Using PBE+D3(BJ) in VASP, I searched for the share of Te replaced by Se at which InBi2SbTe6 (Cm) has a lattice parameter b of 4.3406 Å, within 0.0100 Å. Runs were only possible at 0, 33.3, 50, 83.3 and 100 %, so the answer is limited to those points.

Starting at 83.3 %, the result is 4.1198 Å. Since the value is too low and a single point gives no direction, I tried 33.3 % next, which gives 4.2571 Å. From a linear estimate through the last two runs, the target should be near 3 %. The closest available setting, 0 %, gives 4.3370 Å. Done: 0 % gives 4.3370 Å, close enough to 4.3406 Å, after three runs.